The goal is a volume per atom of 10.927 Å³, within 0.400 Å³, and the candidates are 13 crystals of space group Imma. Calculations with PBEsol in Quantum ESPRESSO are done for one candidate at a time.

For each candidate, the mean atomic mass is already known and is given in the following table.

```
candidate  mean atomic mass (u)
LiMnRhO4                     33
MnFeNiO4                     33
MgTiPtO4                     47
ZnCdSiO4                     39
K2Li2TeS                     42
LaZn2                        90
TiCrN2                       32
ZnAlInO4                     39
TiVRe                        95
Ge4C                         61
La2HfTiO7                    56
ZnCdSnO4                     51
ZnCdGeO4                     45
```

In earlier results for crystals of space group Imma, the mean atomic mass and the volume per atom mostly rise together, so that a higher mean atomic mass tends to mean a larger volume per atom. The candidates are picked with this in mind.

The first candidate is ZnCdGeO4, and its volume per atom comes out at 11.628 Å³. The result is above the target. We therefore move to a crystal with a lower mean atomic mass, namely K2Li2TeS (42 u), which gives 25.179 Å³. Contrary to the rule of thumb, K2Li2TeS moved the result further from the target. This shows that the mean atomic mass is not all that matters. We continue. Since the value is too high, the next choice is TiCrN2, with a lower mean atomic mass of 32 u. The result is 8.894 Å³. Since the value is too low, the next choice is ZnCdSiO4, with a higher mean atomic mass of 39 u. The result is 10.927 Å³. With this result, the search for a crystal near 10.927 Å³ is complete.